This search looks for the strain along [111] under uniaxial stress that brings the transverse strain of InSb (zinc blende) to 0.40 % within 0.04 %, using ABINIT with PBEsol. The set of settings that can be run is fixed to -1.6, -0.8, +0.8 and +1.6 %.

At −0.8 %, the first calculation comes out at 0.21 %.

The current result is too low. It is known that a crystal that is stretched in one direction usually shrinks across it, so the search continues with −1.6 %. This gives 0.41 %. This is within the tolerance of the target, so the search stops here.